The aim is to find which of 8 crystals of space group P1 has a formation energy of -0.33 eV/atom to within 0.08 eV/atom. Candidates are taken one at a time and calculated with PBE in VASP 6.6.1.

The table below gives the mean nearest-neighbour distance for each candidate, taken from earlier calculations.

| candidate | mean nearest-neighbour distance (Å) |
|---|---|
| Li2Al2SiGe3O12 | 1.765 |
| In2CdTe4 | 2.832 |
| Bi6Sb2AsPCl2O8 | 2.351 |
| Li2In2SiGe3O12 | 1.793 |
| Li2Ga2SiGe3O12 | 1.774 |
| HfSi2SnO8 | 1.734 |
| AlGa2In3N6 | 1.992 |
| AlGa5In2O12 | 1.906 |

Earlier results suggest a useful rule for crystals of space group P1: those with a larger mean nearest-neighbour distance mostly have a higher formation energy. The search followed this rule.

We start with Li2Ga2SiGe3O12, which gives -1.95 eV/atom. Since the value is too low, the next choice is Bi6Sb2AsPCl2O8, with a larger mean nearest-neighbour distance of 2.351 Å. Its result is -0.94 eV/atom. To bring the value up, we take In2CdTe4, which has a larger mean nearest-neighbour distance (2.832 Å). This gives -0.37 eV/atom. This crystal therefore meets the requirement, which completes the search after three runs.